The aim is to find the biaxial strain in the (110) plane that brings the density of Be5Pd (F-43m) to 4.73 g/cm³, to within 0.01 g/cm³. Calculations use PBE in VASP 6.6.1. We can run at -1, -0.5, 0, +0.5 and +1 % only.

A first run at 0 % returns 4.68 g/cm³. It is known that stretching a crystal usually lowers its density. As the current value is too low, the search moves to -1 % and obtains 4.76 g/cm³.

Next, a linear estimate: about -0.63 %. The nearest available setting is -0.5 %, and it gives 4.72 g/cm³. The target of 4.73 g/cm³ is thus met within the tolerance after three runs.

All runs, in the sequence in which they were carried out, are collected here.

| strain (%) | density (g/cm³) |
|---|---|
| 0 | 4.68 |
| -1 | 4.76 |
| -0.5 | 4.72 |